We determine the biaxial strain in the (110) plane at which Sr2HfTiO6 (I4/m) has a volume per atom of 13.222 Å³. The tolerance is 0.020 Å³. Calculations use PET-MAD-S 1.6 as implemented in UPET. Calculations are available only at 0, +0.8, +1.6 and +2.4 %.

We begin with +1.6 %, which gives 13.068 Å³.

The result to date is too low. The next step follows from the fact that stretching a crystal usually gives it more volume. Setting +2.4 % gives 13.221 Å³. The target, 13.222 Å³, is thus met within the tolerance. In total the search took two runs.